The minimum direct gap of 13 crystals of space group R-3m is calculated one by one with mBJ (VASP 6.6.1) until one reaches 2.204 eV within 0.200 eV. Crystal structures were relaxed with PBEsol before these calculations. Known mean atomic mass for all candidates:

| candidate | mean atomic mass (u) |
|---|---|
| ScAlN2 | 24.99 |
| Cu2O | 47.70 |
| CaMgO2 | 24.10 |
| YTlS2 | 89.35 |
| Pb2SeS | 131.36 |
| SrCN2 | 31.91 |
| KScO2 | 29.01 |
| Sc2AlInN4 | 35.97 |
| Sc3GaN4 | 32.58 |
| Mg2ScGa3O8 | 30.77 |
| HfGe5N8 | 46.69 |
| SiGe | 50.36 |
| KRhO2 | 43.50 |

The choice of candidates relies on earlier results for crystals of space group R-3m, in which a higher mean atomic mass has mostly come with a smaller minimum direct gap.

The first candidate, Sc2AlInN4, gives 3.027 eV.

Above target, so higher mean atomic mass next: Cu2O, mean atomic mass 47.70 u, gives 1.342 eV.

From the last two results, linearly, target at mean atomic mass ≈ 41.70 u. KRhO2 comes closest with 43.50 u and gives 2.983 eV.

Above target. The next candidate, HfGe5N8, has a higher mean atomic mass of 46.69 u and returns 2.110 eV.

This crystal fits. No further candidates checked.